PBEsol calculations in VASP are run on 10 crystals of space group I-42d that contain nitrogen, one at a time, until one shows a maximum zone-centre phonon frequency without LO shift of 2068.85 cm⁻¹ within 20.00 cm⁻¹.

Each candidate's mean nearest-neighbour distance is already available from earlier calculations, as shown here.

```
candidate	mean nearest-neighbour distance (Å)
ScInN2	2.11
GaAlN2	1.91
AgPN2	1.82
TiAlN2	1.92
ZnGeN2	1.91
YGaN2	2.04
CuAsN2	1.89
BeSiN2	1.75
MgHfN2	2.06
CaCN2	1.50
```

Earlier calculations on crystals of space group I-42d that contain nitrogen show mean nearest-neighbour distances and maximum zone-centre phonon frequencies without LO shift mostly moving in opposite directions: a larger mean nearest-neighbour distance tends to come with a lower maximum zone-centre phonon frequency without LO shift. The search relies on this. The first calculation, for BeSiN2, gives a maximum zone-centre phonon frequency without LO shift of 883.89 cm⁻¹. The result lies below the target. A crystal with a smaller mean nearest-neighbour distance comes next, CaCN2 (1.50 Å), and gives 2070.83 cm⁻¹. That matches the target of 2068.85 cm⁻¹, and the search among the crystals stops here.